This section searches for the biaxial strain in the (001) plane that brings the volume per atom of BaClF (P4/nmm) to 23.81 Å³, within 0.03 Å³. All runs use PBE+D3(BJ) in CP2K. We can only run the calculations at 0, +0.8, +1.6 and +2.4 %.

The first run, at 0 %, gives 23.47 Å³. So far the result is too low. We know that stretching a crystal usually gives it more volume. This points to +0.8 %, which yields 23.64 Å³.

We fit a straight line to the last two runs and find the target at roughly +1.60 %. Running at +1.6 %, the nearest available setting, gives 23.81 Å³. The search stops here, with three runs in total, because this value matches 23.81 Å³ closely enough.